We look for a crystal among 16 crystals that contain titanium with a density of states near the Fermi level of 1.20 states/eV per atom. A deviation of up to 0.04 states/eV per atom is accepted. Each candidate is calculated separately with Quantum ESPRESSO at the PBE level. Earlier calculations cover the mean nearest-neighbour distance of each candidate. The values are collected in this table.

```
candidate     structure  mean nearest-neighbour distance (Å)
LiTiPt2         Heusler                               2.6646
Ti2ZnPt            P4mm                               2.7076
TiV4CN4            P3m1                               2.0697
TiNb2N3           P-6m2                               2.2000
TiAlAs2           P-4m2                               2.5028
Ti3NbSi2Ge2        Pmmm                               2.6118
Sr2Ti2Sb2OF2     I4/mmm                               2.4378
Hf3Ti2N5           Immm                               2.2109
TiCu          CsCl type                               2.6634
ZrTi2Mo2N5         C2/m                               2.0838
Hf2Ti3N5           R-3m                               2.1764
HfTi2CN2           Immm                               2.1787
TiTaMo2         Heusler                               2.7691
TiTaIr4           F-43m                               2.7180
TiVSi4             F222                               2.5016
TiNb2MoN4         P-6m2                               2.1703
```

Earlier results for crystals that contain titanium show a trend. Those with a larger mean nearest-neighbour distance mostly have a higher density of states near the Fermi level. We use this to guide the choice.

1. Candidate 1 is LiTiPt2. It gives 0.68 states/eV per atom.
2. Below target. The next choice is TiTaMo2, with a larger mean nearest-neighbour distance of 2.7691 Å. Its result is 1.21 states/eV per atom.

This crystal matches the target within the tolerance. The search is done.